Which of 12 films with (010) faces that contain antimony has a minimum direct gap of 0.39 eV, within 0.05 eV? The minimum direct gap is calculated for one candidate at a time, with PBEsol in GPAW 26.7.0.

For each candidate, earlier calculations provide the mean nearest-neighbour distance. These values are given in the table.

| candidate | crystal structure | film | mean nearest-neighbour distance (Å) |
|---|---|---|---|
| GaIn2Sb3(010) | Imm2 | 13.5 Å | 2.71 |
| GaIn3Sb2As2(010) | Cm | 11.0 Å | 2.59 |
| AlGa2SbAs2(010) | Imm2 | 8.3 Å | 2.49 |
| TlSn2SbO6(010) | Amm2 | 8.6 Å | 2.04 |
| AlIn2Sb2P(010) | Imm2 | 8.8 Å | 2.61 |
| In3Sb2As(010) | Imm2 | 6.8 Å | 2.71 |
| AlGa3SbAs3(010) | Cm | 10.2 Å | 2.47 |
| Ga3In2SbAs4(010) | Cm | 4.2 Å | 2.48 |
| Al2In3SbAs4(010) | Cm | 4.3 Å | 2.51 |
| Ga2In2SbAs3(010) | Cm | 4.2 Å | 2.49 |
| In3SbAsP(010) | Cm | 8.7 Å | 2.59 |
| In3Sb2P(010) | Imm2 | 20.1 Å | 2.64 |

We choose candidates using a trend in earlier results for films with (010) faces that contain antimony. In these, the minimum direct gap is mostly smaller when the mean nearest-neighbour distance is larger.

The search begins with AlGa3SbAs3(010). Its minimum direct gap is 0.88 eV.

The value exceeds the target. AlIn2Sb2P(010), whose mean nearest-neighbour distance is larger at 2.61 Å, is calculated next. It gives 0.38 eV.

The result for AlIn2Sb2P(010) is 0.38 eV, which meets the target of 0.39 eV. The search needed two runs.